### Choice of strain along [001] under uniaxial stress for a target uniaxial stress of CsSnIBr2 (Amm2)

The aim is to find the strain along [001] under uniaxial stress at which the uniaxial stress of CsSnIBr2 (Amm2) reaches -0.5 GPa, within 0.1 GPa. Calculations with PBEsol in VASP are used. Results can be obtained for -2, -1, +1 and +2 %, but not for intermediate or other settings.

We start at +2 % and obtain 0.4 GPa.

As the value is too high and more stretching needs more tensile stress, the next run uses +1 %. The result is 0.2 GPa.

A straight line through the last two runs reaches the target at about -2.5 %. The nearest available setting, -2 %, gives -0.5 GPa.

The result meets the target of -0.5 GPa within tolerance, so the search stops here, after three runs.